# Mo4TeSeS6 (Pm): setting the lattice parameter b by pressure

Target: a lattice parameter b of 3.1848 Å ± 0.0030 Å for Mo4TeSeS6 (Pm), by adjusting the pressure. Calculations: PBE+D3(BJ), VASP. Runs are restricted to 0, 2, 4 and 8 GPa, and no other settings can be requested.

Starting at 0 GPa, the result is 3.2049 Å. So far the result is too high. It is known that pressure usually shortens the lattice parameters, so 4 GPa is the next setting to try. It gives 3.1677 Å. A straight line through the last two runs reaches the target at about 2.2 GPa. The nearest available setting is 2 GPa, which gives 3.1854 Å. That is close enough to the target of 3.1848 Å, and no further runs are needed.